## Log: screening crystals with the fcc structure by elastic constant C11

Goal: among 8 crystals with the fcc structure, one with an elastic constant C11 of 57 GPa, within 3 GPa. I run MACE-MPA-0 in MACE 0.3.16 on the candidates one after the other. The mean nearest-neighbour distance for every candidate is known from previous runs. Here they are:

```
candidate,mean nearest-neighbour distance (Å)
Ga,2.984
Sc,3.270
Ag,2.943
Sb,3.373
Ti,2.908
Co,2.489
Cd,3.175
Fe,2.442
```

Previous results for crystals with the fcc structure link a larger mean nearest-neighbour distance with a lower elastic constant C11 in most cases, and I choose the next candidate with that in mind.

1. For Fe, the first candidate, the result is 114 GPa.
2. The result is above the target, so I picked Co, with a larger mean nearest-neighbour distance of 2.489 Å. Result: 293 GPa.
3. The rule of thumb fails for Co: the result moved away from the target. There is more to it than the mean nearest-neighbour distance. To bring the value down I chose Sb, whose mean nearest-neighbour distance of 3.373 Å is larger. Its result is 57 GPa.

That matches 57 GPa within tolerance, so I have my crystal.